Task: among 13 crystals that contain aluminium, find one with a refractive index of 2.9 ± 0.1. Each candidate is calculated separately with r2SCAN in the unnamed plane-wave code. Previous calculations provide the minimum direct gap for each candidate, shown in the table.

| candidate | minimum direct gap (eV) |
|---|---|
| AlN (rock salt) | 6.6 |
| Al3In2AsP4 (R3m) | 2.1 |
| LaAlO3 (R-3c) | 4.4 |
| AlBO3 (R-3c) | 7.0 |
| AlCuTe2 (I-42d) | 1.7 |
| Al2Ga2SnO8 (C2/m) | 3.8 |
| AlGaAg2S4 (I-4) | 2.0 |
| Zn2AlInO5 (P6_3/mmc) | 2.1 |
| ScAl3N4 (Pm-3m) | 2.6 |
| AlCuS2 (I-42d) | 2.3 |
| MgAl2O4 (spinel) | 6.2 |
| Sr2NbAlO6 (Fm-3m) | 3.5 |
| YAl2GaN4 (Pm) | 3.2 |

In earlier results for crystals that contain aluminium, minimum direct gaps and refractive indices mostly move in opposite directions: a larger minimum direct gap, a lower refractive index. The selection follows this trend. The calculation for YAl2GaN4, the first candidate, yields 2.3. Since that is too low, AlGaAg2S4, with a smaller minimum direct gap of 2.0 eV, is next. Result: 2.4. The value falls short of the target, so the next candidate has a smaller minimum direct gap. AlCuTe2, at 1.7 eV, gives 2.9. This is the crystal that was looked for. Total: three runs.